Tuning the mean nearest-neighbour distance of NbMo2 (CdI2 type) by biaxial strain in the (0001) plane

At which biaxial strain in the (0001) plane does the mean nearest-neighbour distance of NbMo2 (CdI2 type) come to 2.710 Å, within 0.003 Å? We answer this with calculations using PBEsol in CP2K. Runs are possible only at 0, +1.2, +2.4 and +3.6 %, and the search therefore stays within this set.

We start at 0 % and obtain 2.747 Å.

The value from the first run is too high. That run used an extreme setting, so the search moves to the one side left open and tries +2.4 %. The result is 2.709 Å. We accept +2.4 %, which gives 2.709 Å and thus meets the target after two runs.